The aim is to identify, among 13 crystals that contain magnesium, a crystal with a longitudinal speed of sound within 0.1 km/s of 5.2 km/s. The longitudinal speed of sound is obtained with PBEsol in the unnamed plane-wave code for a single candidate at a time. The mean nearest-neighbour distance of each candidate, known from earlier calculations, is listed in the table below.

```
candidate     structure  mean nearest-neighbour distance (Å)
MgCd5SeS5          P31m                                 2.50
Mg4Te3S              Cm                                 2.62
Mg2HfGeSe6           R3                                 2.60
Mg2Cd2Te3S           Cm                                 2.64
MgSn2Br6          P-31m                                 2.75
MgCl2              Pnnm                                 2.48
MgWSe4             P2/c                                 2.45
Mg2Cd2HgTe5         R3m                                 2.80
MgAs2O6            C2/m                                 1.73
NaMgF3             Pnma                                 2.05
MgGeSe3             R-3                                 2.56
Mg2Cd3Te3Se2         Cm                                 2.67
MgTiPt2          P4/mmm                                 2.73
```

Earlier results for crystals that contain magnesium show that those with a larger mean nearest-neighbour distance mostly have a lower longitudinal speed of sound. This guides the choice of candidates.

The first candidate is Mg2Cd2Te3S, for which the longitudinal speed of sound comes out as 3.6 km/s. The value lies below the target. The search therefore turns to NaMgF3, whose mean nearest-neighbour distance of 2.05 Å is smaller, and obtains 6.5 km/s. As the result exceeds the target, the next candidate should have a larger mean nearest-neighbour distance. MgCl2, with 2.48 Å, gives 5.2 km/s. Its value lies within the tolerance, and this crystal is accordingly the one that was sought. The search required three runs.